### Biaxial strain in the (001) plane as a means of adjusting the mean nearest-neighbour distance of Zr4As4C (I4/mmm)

Calculations with PET-MAD-S 1.6 in UPET were used to find the biaxial strain in the (001) plane at which Zr4As4C (I4/mmm) has a mean nearest-neighbour distance of 2.5429 Å, within 0.0030 Å. No setting other than 0, +1.5, +3 and +4.5 % is accessible to the calculations.

The starting point was 0 %, which gave 2.5180 Å.
So far the result is too low. It is known that stretching a crystal usually moves its atoms apart. The search therefore moves to +3 %. There the value is 2.5490 Å.
Since the results at 0 % and +3 % bracket the target, we next ran at +1.5 %, which lies between them, and obtained 2.5328 Å.
No available setting meets the tolerance. The results for +1.5 % and +3 %, two adjacent settings, lie on either side of 2.5429 Å. The better of these is +3 %, giving 2.5490 Å. Interpolating linearly between them, the target would be reached at about +2.4 %.